The question considered here is which pressure gives AlCo (CsCl type) an elastic constant C11 of 320.98 GPa, to within 4.00 GPa. It is answered with PBEsol calculations carried out in Quantum ESPRESSO 7.5. The set of settings at which calculations were possible is limited to 0, 3, 6, 9 and 12 GPa.

The search begins at 0 GPa, where the value obtained is 303.55 GPa. A value that is too low at an extreme setting leaves only one direction open. Accordingly, 3 GPa was examined next, and it gave 321.33 GPa. Since this agrees with the target of 320.98 GPa to within the tolerance, the search concludes after two runs. An interpolation between the runs places the exact value of 320.98 GPa at approximately 2.94 GPa.